**The electron affinity of Bi2TeSe2 (single layer) as a function of biaxial strain in its plane**

We searched for the biaxial strain in its plane that brought the electron affinity of Bi2TeSe2 (single layer) to 5.103 eV, to within 0.030 eV, using LDA calculations in VASP. Only a fixed set of settings was available for the simulations: -2, -1, 0, +1 and +2 %.

The first run, at -2 %, gave 4.721 eV. Since the first run, at one end of the settings, had landed too low, the remaining candidates all lay on one side of it. The calculation at -1 % followed and returned 4.859 eV.

A linear estimate from the last two runs put the target near +0.8 %, so the run was made at +1 %, the closest setting available. It gave 5.117 eV. The value was within the tolerance of the target, which ended the search after three runs.